### Search among antimony-doped crystals for a chosen change in volume per atom

The question here is which of 12 antimony-doped crystals has a change in volume per atom of 1.75 %, within 0.20 %. The change in volume per atom was calculated with PBEsol in GPAW, for one candidate at a time. From earlier calculations, the distance to the site's neighbours of each candidate is known. We list these values here.

```
candidate,crystal structure,defect,mean distance to neighbours (Å)
AlP,wurtzite,"Sb-doped, cell of 36 atoms",2.58
SiGe5,Imm2,"Sb-doped, +1% biaxial strain in the (001) plane, cell of 30 atoms",2.63
GeSn2Te2Se,P3m1,"Sb-doped, cell of 24 atoms",2.98
Si3GeSnC3,P3m1,"Sb-doped, cell of 32 atoms",2.23
RbKTiCl6,F-43m,"Sb-doped, cell of 36 atoms",2.50
Si7Ge5,Cm,"Sb-doped, cell of 24 atoms",2.58
GaCu2Bi,P-6m2,"Sb-doped, cell of 32 atoms",2.61
Si3N4,I-43d,"Sb-doped, cell of 28 atoms",2.07
Ge3N4,P6_3/m,"Sb-doped, cell of 28 atoms",2.04
SiGeO4,Cmmm,"Sb-doped, cell of 24 atoms",2.03
Na2In3AgS6,C2/m,"Sb-doped, cell of 36 atoms",2.88
YAs,rock salt,"Sb-doped, cell of 32 atoms",2.96
```

In earlier results for antimony-doped crystals, the distance to the site's neighbours and the change in volume per atom mostly move in opposite directions, so that a larger distance to the site's neighbours goes with a smaller change in volume per atom. We use this to pick candidates. Starting with Sb-doped Si3N4, we obtain a change in volume per atom of 4.85 %. This is too high, so the next candidate should have a larger distance to the site's neighbours. We chose Sb-doped RbKTiCl6, with a distance to the site's neighbours of 2.50 Å, which gives 2.23 %. The value lies above the target. A crystal with a larger distance to the site's neighbours is therefore next: Sb-doped AlP, whose distance to the site's neighbours is 2.58 Å. It gives 1.94 %. This crystal satisfies the target of 1.75 %, which ends the search.